Question: at which biaxial strain in the (001) plane does the volume per atom of Al2Ni (Immm) reach 13.783 Å³, within 0.020 Å³? Calculations with RPBE in GPAW 26.7.0 answer it. Only the settings -2.4, -1.6, -0.8 and 0 % are available for runs.

The first run, at 0 %, gives 13.833 Å³.

The result so far is too high. As stretching a crystal usually gives it more volume, the search moves to -1.6 %, which yields 13.649 Å³.

A linear estimate from the last two runs gives about -0.43 %. The next run uses the nearest setting, -0.8 %, and gives 13.725 Å³.

Neither -0.8 % nor 0 %, which are neighbours, gives a result within the tolerance of the target, although 13.783 Å³ lies between their results. The best is 0 % at 13.833 Å³. Interpolating linearly gives about -0.37 % for the target.